To find the strain along [001] under uniaxial stress that brings the Fermi velocity of HgCdTe2 (P4/mmm) to 6.920 ×10⁵ m/s (within 0.010 ×10⁵ m/s), I ran a series of r2SCAN calculations in VASP 6.6.1. For the structures I used LDA relaxations done in advance, with a different method from the one used here. For this I'm restricted to runs at -0.75, 0, +0.75 and +1.5 %.

I started at 0 % and got 6.992 ×10⁵ m/s. That is too high, and one run doesn't tell me which way to go, so I made a second run at +1.5 %. It gives 6.815 ×10⁵ m/s. A linear estimate from the last two runs gives roughly +0.61 %, so the next run was at +0.75 %, the closest I can do, with 6.917 ×10⁵ m/s. This one is on target: +0.75 % gives 6.917 ×10⁵ m/s. In total I needed three runs.